The goal is a Young's modulus of 37.8 GPa, within 2.0 GPa. There are 11 crystals of three elements to choose from, and each is calculated with r2SCAN+D3(BJ) in GPAW only when needed. Known from earlier calculations, the mean nearest-neighbour distance of each candidate is given in the following table.

```
candidate  structure  mean nearest-neighbour distance (Å)
SiGeS4        I4_1/a                                2.161
SnSeS          P-3m1                                2.639
HfSnS4          P3m1                                2.554
NaHgP         P6_3mc                                2.631
Ga2TeSe         P3m1                                2.496
SiBiTe3        P-31m                                2.605
AlInTe2        P-6m2                                2.708
In2SeS            Cm                                2.588
AlIn3As4        Pmm2                                2.538
Ga2TeSe           Pm                                2.488
AlBP2            R3m                                2.079
```

Among crystals of three elements, earlier results show that a larger mean nearest-neighbour distance mostly goes with a lower Young's modulus. We use this to choose the next candidate.

Starting with SiGeS4, the result is 51.2 GPa. That is too high, so the next candidate should have a larger mean nearest-neighbour distance: Ga2TeSe (Pm), with 2.488 Å. It gives 43.7 GPa. Too high. A larger mean nearest-neighbour distance is needed, so Ga2TeSe (P3m1) (2.496 Å) is next, giving 44.5 GPa. The result for Ga2TeSe (P3m1) moved away from the target, against the rule of thumb, so mean nearest-neighbour distance is not all that counts. The search goes on. Since the result is too high, we pick a crystal with a larger mean nearest-neighbour distance, namely AlIn3As4 (2.538 Å), and get 84.3 GPa. Moving to AlIn3As4 took the value away from the target. Since mean nearest-neighbour distance does not tell the whole story, the search continues. With the value above the target, AlInTe2 is chosen for its larger mean nearest-neighbour distance of 2.708 Å. It yields 35.9 GPa. This crystal matches the target of 37.8 GPa within the tolerance, so it is the one we were looking for.